Calculations with LDA, carried out in VASP 6.6.1 for one candidate after another, are used to find which of 11 crystals that contain sulfur has a density of 6.34 g/cm³ within 0.10 g/cm³.

Each candidate's mean atomic mass is known beforehand and appears in the table below.

```
candidate,structure,mean atomic mass (u)
ZnCd3S4,Cm,66.4
Zn6Te3Se2S,P31m,80.4
Al4Se3S,P3m1,47.1
NbReWSnS8,Pmm2,69.8
Au4S3O3,C2,93.2
Zn2HgSeS2,Cm,79.1
WSnSeS3,P3m1,79.6
Sn2Pb2Te2SeS,P4/mmm,127.3
Hf2Se3S,P3m1,104.3
TaWSeS3,P3m1,90.0
CdS,rock salt,72.2
```

Earlier results for crystals that contain sulfur show that those with a higher mean atomic mass mostly have a higher density. This trend guides the choice of candidates. We begin with WSnSeS3, which gives 6.74 g/cm³. Above the target as it is, this result calls for a crystal with a lower mean atomic mass. The choice falls on CdS, with 72.2 u, which gives 6.25 g/cm³. The crystal sought is therefore this one, found within the tolerance of the target after two runs.